# Screening crystals that contain lead for a given band gap

This section identifies which of 10 crystals that contain lead reaches a band gap of 5.064 eV to within 0.090 eV. Each candidate is calculated in turn with HSE06@PBE in GPAW 26.7.0. The calculations start from structures previously relaxed with rev-vdW-DF2.

Below, each candidate is listed with its known mean atomic mass.

| candidate | structure | mean atomic mass (u) |
|---|---|---|
| BaSn2PbF8 | C2/m | 61.2 |
| TaAlPb2O6 | P4/mmm | 71.8 |
| TaPb2BiO6 | Pmm2 | 90.0 |
| Ag2PbPI | P3m1 | 116.2 |
| GePbS2 | Pmc2_1 | 86.0 |
| PbBr2 | Cmce | 122.3 |
| Pb4TeSe2S | Cm | 143.3 |
| SnPbTeSe | Pmn2_1 | 133.1 |
| MgPb2O3 | P4mm | 81.1 |
| GePbO2 | Pc | 78.0 |

The choice of candidates follows a trend from earlier results for crystals that contain lead: a higher mean atomic mass mostly comes with a smaller band gap.

For SnPbTeSe, the first candidate, the band gap comes out as 0.862 eV. Being below the target, the result calls for a lower mean atomic mass. The next candidate, BaSn2PbF8 at 61.2 u, gives 5.003 eV. It is the crystal that was looked for, and the search ends here.